Si3Ge2SnN8 (C2): the biaxial strain in the (001) plane that gives a wanted mean nearest-neighbour distance

Using UPET and PET-OMat-S, we sought the biaxial strain in the (001) plane at which the mean nearest-neighbour distance of Si3Ge2SnN8 (C2) comes to 1.777 Å, with a tolerance of 0.001 Å. The possible settings are -2.4, -1.6, -0.8 and 0 %, and no others.

The run at 0 % comes first and gives 1.781 Å.

The value so far is too high. Since stretching a crystal usually moves its atoms apart, the next setting is -0.8 %, which gives 1.775 Å.

Neither -0.8 % nor 0 %, which are neighbours among the available settings, gives a result within tolerance, although 1.777 Å lies between the two. The nearest result is 1.775 Å, from -0.8 %. Interpolating linearly gives about -0.53 %.